Here the question is which of 9 crystals of space group C2 gives a formation energy of −0.276 eV/atom. A deviation of 0.060 eV/atom is allowed. The formation energy is calculated candidate by candidate, using PBE in the unnamed plane-wave code. For each candidate, the mean nearest-neighbour distance has already been calculated. The values are collected below.

| candidate | mean nearest-neighbour distance (Å) |
|---|---|
| Ga6Sb2AsP3 | 2.464 |
| TiTa3Si6Ge2 | 2.574 |
| Ge3Se2O4 | 1.905 |
| YScSi2O7 | 1.739 |
| V2MnCuO7 | 1.764 |
| ScGaN2 | 2.142 |
| ScAlN2 | 2.082 |
| ScInN2 | 2.263 |
| SrCdAg4O4 | 2.126 |

The choice is guided by earlier results. In crystals of space group C2, the mean nearest-neighbour distance and the formation energy mostly rise together. A larger mean nearest-neighbour distance points to a higher formation energy.

1. The search begins with Ge3Se2O4. The formation energy is −1.030 eV/atom.
2. That is too low. So the next crystal should have a larger mean nearest-neighbour distance. The choice is ScGaN2, with a mean nearest-neighbour distance of 2.142 Å. It gives −0.886 eV/atom.
3. This lies below the target. A larger mean nearest-neighbour distance should help. ScInN2 is taken next, with a mean nearest-neighbour distance of 2.263 Å. The result is −0.731 eV/atom.
4. The result is below the target. A crystal with a larger mean nearest-neighbour distance is needed. Ga6Sb2AsP3 has a mean nearest-neighbour distance of 2.464 Å, and it gives −0.271 eV/atom.

This is the crystal we were looking for.